**The density of crystals that contain nickel: picking a crystal that meets a target**

Let us find, among 12 crystals that contain nickel, one whose density is 8.3 g/cm³ within 0.2 g/cm³. We calculate the candidates one by one with PET-OMat-S in UPET.

For every candidate the mean atomic mass is already known. Here it is:

```
candidate            mean atomic mass (u)
TiZnNi2 (Pmmm)                       57.7
Ni2CuSb (Heusler)                    75.7
Co3NiSi8 (Pm-3m)                     38.3
MnNiO2 (P4/mmm)                      36.4
SrZrNi4P4 (C2/m)                     53.8
HfVNi4 (Pmmn)                        77.4
TiNi3Ir3W (Pmm2)                    123.1
In6NiCu2Ag3Au3 (R3)                 119.3
Ti2CoNiSi2 (Pmn2_1)                  44.9
Ni3Pd3C2 (C2)                        64.9
Mn2CdNi (P4/mmm)                     70.2
MgNiO2 (C2/m)                        28.7
```

Earlier results for crystals that contain nickel show that those with a higher mean atomic mass mostly have a higher density. We use this to guide the choice.

As a first try we take SrZrNi4P4. The calculated density is 6.3 g/cm³. Since the result is too low, Ni2CuSb comes next. Its mean atomic mass of 75.7 u is higher. The calculation gives 9.4 g/cm³. The last two results define a straight line that meets the target at a mean atomic mass of around 67.9 u. The nearest remaining crystal is Mn2CdNi (70.2 u), which gives 7.8 g/cm³. The search ends without finding a suitable crystal. By our rule and the values computed so far, the mean atomic mass should lie between 70.2 u and 75.7 u, yet none of the remaining candidates falls there. The closest result was for Mn2CdNi, which gave 7.8 g/cm³.